### Target volume per atom of AlN (zinc blende) and the corresponding strain along [111] under uniaxial stress

The task is to find the strain along [111] under uniaxial stress at which the volume per atom of AlN (zinc blende) reaches 10.771 Å³, to within 0.009 Å³. Calculations with PET-OMat-S in UPET are used to answer it. The settings that can be calculated are -0.75, 0, +0.75 and +1.5 %. Values in between cannot be run.

The initial run was made at 0 % and gave 10.661 Å³. It is known that stretching a crystal usually gives it more volume. As the present value is too low, the next run uses +0.75 %, which returns 10.718 Å³.

Drawing a straight line through the two most recent results puts the target near +1.45 %. At +1.5 %, the closest available setting, the result is 10.776 Å³. This is within tolerance of the target, so the search ends after three runs.